**Search over share of Si replaced by Ge for a specified density of ZrHfCo4Si4 (Cmmm)**

The aim is to establish, by LDA calculations in VASP 6.6.1, the share of Si replaced by Ge at which the density of ZrHfCo4Si4 (Cmmm) equals 8.825 g/cm³ to within 0.080 g/cm³. Runs are limited to 0, 25, 50, 75 and 100 %, and no intermediate settings are available.

The first run, at 25 %, gives 8.417 g/cm³. This is too low, and a single run does not show which way to go, so a second run was made at 0 %. It gives 8.010 g/cm³. Drawing a straight line through the two most recent results puts the target near 50 %. At 50 %, the closest available setting, the result is 8.808 g/cm³. That lies within tolerance, and no further runs are needed.